## Screening crystals that contain aluminium by Young's modulus

Among 11 crystals that contain aluminium, we look for a Young's modulus of 376 GPa with a tolerance of 10 GPa. The Young's modulus of each candidate is calculated with PET-OMAD-S in UPET, one at a time.

The following table gives the volume per atom of the candidates, taken from earlier calculations.

```
candidate	volume per atom (Å³)
Al2GaSb3 (I-4m2)	28.93
AlIn4Sb5 (R3m)	33.45
AlGaIn8As4P6 (P1)	25.35
Al4As2PN (R3m)	18.89
Sc2AlInN4 (P2/m)	10.84
Al6P5N (P31m)	18.31
TiAl2 (fluorite)	19.38
ScAlIr2 (P4/mmm)	14.71
Al2Ga2P3N (Cm)	18.20
HfNbAlN3 (P-3m1)	10.15
GaAlAs2 (P3m1)	22.83
```

For crystals that contain aluminium, earlier results give a useful rule: when the volume per atom is larger, the Young's modulus is mostly lower. The choice below follows this rule. Candidate 1 is Al2GaSb3, with a calculated Young's modulus of 71 GPa. To raise the result, we choose a smaller volume per atom. The candidate HfNbAlN3 (10.15 Å³) gives 372 GPa. No further crystals need to be checked, because this result is within the tolerance. This crystal is the one that was looked for.